For CoPd2PtSi4 (Pm), the density should reach 8.485 g/cm³, within 0.004 g/cm³. The task is to find the strain along [010] under uniaxial stress at which this happens. Each run is a MACE-MPA-0 calculation in MACE. The calculations can only be done at -2, -1, 0, +1 and +2 %.

At 0 %, the first run gives 8.508 g/cm³.

So far the result is too high. Since stretching a crystal usually lowers its density, the next setting should be +1 %. The run with +1 % gives 8.487 g/cm³. This value is close enough to 8.485 g/cm³. No further runs are needed.